## Finding the strain along [111] under uniaxial stress at which C (diamond) reaches a wanted transverse strain

This search targets a transverse strain of 0.06 % (within 0.01 %) for C (diamond), varying the strain along [111] under uniaxial stress. All runs use r2SCAN in the unnamed plane-wave code. Runs can be performed at -2.4, -1.2, +1.2 and +2.4 %, but not at any intermediate setting.

A first run at +2.4 % gives -0.10 %. The value we have is too low, and a crystal that is stretched in one direction usually shrinks across it. This places the next run at -1.2 %, which returns 0.06 %. The result falls within the tolerance, and no further runs are needed.